The task is to identify which of 11 crystals of space group P4mm has a mean nearest-neighbour distance of 2.05 Å within 0.03 Å. Candidates are calculated one after another with LDA, using VASP. The mean atomic mass of each candidate is already known and is listed in the following table.

```
candidate,mean atomic mass (u)
CaTiO3,27.2
PdPtRuSi3,81.1
Na2Au2TeSe,107.7
YScAl2N4,30.5
Na2Cu2TeSe,63.3
Na2Ag2TeSe,78.0
BaYFeCuO5,47.3
Ti2Ge2SeS,58.7
PbTiO3,60.6
PdRu2Si3,65.5
HfCrW2N2,104.4
```

Candidates were chosen with reference to earlier results for crystals of space group P4mm, which show that a higher mean atomic mass mostly goes with a larger mean nearest-neighbour distance. The first candidate is Na2Au2TeSe, for which a mean nearest-neighbour distance of 2.87 Å is obtained. This result is too high, so a crystal with a lower mean atomic mass is taken next: BaYFeCuO5, with a mean atomic mass of 47.3 u. It gives 2.04 Å. As this value lies within the tolerance of the target, the search among the crystals was concluded with this candidate.